I wanted to find the strain along [010] under uniaxial stress at which the uniaxial stress of TiSiO4 (P2) reaches -0.506 GPa, within 0.050 GPa, using SevenNet-l3i5+D3(BJ) calculations in SevenNet 0.13.0. I can only run calculations at the following settings: -1.6, -0.8, +0.8 and +1.6 %.

The first run, at -0.8 %, gave -0.254 GPa.

At this point the result is too high. I know that more stretching needs more tensile stress, so the next setting to try is -1.6 %. It gave -0.530 GPa. The result lies within the tolerance of the target, so no further runs are needed.